Which of the crystals of space group P-3m1 has the wanted transverse speed of sound

I wanted one of 15 crystals of space group P-3m1 with a transverse speed of sound of 1.6 km/s, within 0.1 km/s. The candidates were calculated one by one with PBEsol in the unnamed code.

The mean atomic mass is already known for every candidate:

```
candidate	mean atomic mass (u)
BaCd2P2	85
BaCd2As2	102
Ce2GdO3	81
Mg2NbO3	32
Y2S3	55
Nb3SnPb2O9	64
TiAlWC	68
HfMo2C3	68
Fe2N3	31
Ti3Al2Mo	49
ZrTiC2	41
Zr3Mo3C2N4	53
K3I2Cl	68
BaCd2Sb2	121
TiNbN2	42
```

Among crystals of space group P-3m1, the earlier data show mean atomic mass and transverse speed of sound mostly moving in opposite directions: a higher mean atomic mass usually means a lower transverse speed of sound. The choice of candidates follows that.

1. The first candidate is Zr3Mo3C2N4, and its transverse speed of sound comes out at 3.6 km/s.
2. That's above the target. Next is BaCd2P2, whose mean atomic mass is higher at 85 u, and it gives 2.5 km/s.
3. A straight line through the last two results puts the target at a mean atomic mass of about 111 u. Of the candidates left, BaCd2As2 is closest (102 u), and it gives 2.1 km/s.
4. Too high. Moving to a higher mean atomic mass, the next candidate is BaCd2Sb2 (121 u), which gives 1.6 km/s.

It's within the tolerance, so this is the one. Total: four runs.